Target: density of NbAsP (Cm) equal to 6.414 g/cm³ within 0.100 g/cm³, varying share of Nb replaced by Ta. Method PET-MAD-S 1.6, code UPET. There are no runs outside 0, 25, 50, 75 and 100 %, so intermediate settings cannot be checked.

I began at 50 % and got 7.851 g/cm³. That is too high, and one run does not show which direction helps, so I ran 75 % as well: 8.600 g/cm³. A straight line through the last two runs hits the target at about 2 %. The nearest available setting is 0 %, which gives 6.386 g/cm³. That is within the tolerance of the target, so the search stops here after three runs.